# Finding a suitable c-axis product of resistivity and mean free path among crystals of four elements

We have 8 crystals of four elements and want one whose c-axis product of resistivity and mean free path is 12.1 ×10⁻¹⁶ Ω m², give or take 0.4 ×10⁻¹⁶ Ω m². The c-axis product of resistivity and mean free path is calculated with Quantum ESPRESSO 7.5 at the PBEsol level, one crystal at a time.

Earlier calculations provide the following values of the Fermi velocity for the candidates.

| candidate | structure | mean Fermi velocity (×10⁵ m/s) |
|---|---|---|
| RuMoSiC | P3m1 | 2.26 |
| HfTiCN | R3m | 6.73 |
| WMoSiC | P3m1 | 4.42 |
| TiNbAsC | R3m | 2.98 |
| HfTaCN | P4/mmm | 9.09 |
| CuAgIrRu | P3m1 | 4.73 |
| NiRuSiGe | P4mm | 4.94 |
| TaAlCoNi | P4mm | 3.67 |

In earlier results for crystals of four elements, the Fermi velocity and the c-axis product of resistivity and mean free path mostly move in opposite directions, with a higher Fermi velocity going with a smaller c-axis product of resistivity and mean free path. This tells us which candidate to pick. The search starts with TiNbAsC, for which we obtain 59.8 ×10⁻¹⁶ Ω m². Since the value is too high, we look for a higher Fermi velocity. HfTiCN has 6.73 ×10⁵ m/s, and its result is 9.3 ×10⁻¹⁶ Ω m². That falls short of the target, so we choose a candidate with a lower Fermi velocity, namely NiRuSiGe at 4.94 ×10⁵ m/s. The calculation gives 16.8 ×10⁻¹⁶ Ω m². Here the search finishes, and it has not turned up the crystal we wanted. Based on our results and on the rule used to choose candidates, a Fermi velocity between 4.94 ×10⁵ m/s and 6.73 ×10⁵ m/s would be expected, but none of the candidates still untried has one. Of everything we computed, HfTiCN's value of 9.3 ×10⁻¹⁶ Ω m² was the closest.